Target: a lattice parameter c of 4.9431 Å for PdTeSe (P3m1), give or take 0.0020 Å. The setting to find is the share of Te replaced by I. Calculations are done with PBEsol in SIESTA. The available settings are 0, 11.11, 16.67 and 25 %. There are no runs at any other setting.

The first run is at 11.11 % and gives 4.9536 Å. 25 % next, since the result is too high and a single run shows no direction. It gives 4.9744 Å.

A straight line through the last two runs reaches the target at about 4.1 %. The nearest available setting is 0 %, which gives 4.9435 Å. That is within the tolerance, so the search stops here.